At which pressure does the lattice parameter a of TaSiC2 (P6_3mc) reach 3.1975 Å, within 0.0030 Å? Calculations with PBE in GPAW 26.7.0 are used to answer this question. Calculations are available only at the following settings: 0, 3, 6, 9 and 12 GPa.

An initial run is made at 12 GPa, and it gives 3.1553 Å. It is well established that pressure usually shortens the lattice parameters. As the current result was too low, the setting 6 GPa was the sensible next choice, and it returned 3.1831 Å. Drawing a straight line through the last two points places the target near 2.9 GPa. The run is made at 3 GPa, the nearest possible setting, and returns 3.1981 Å. With this result inside the tolerance, the search is complete after three runs.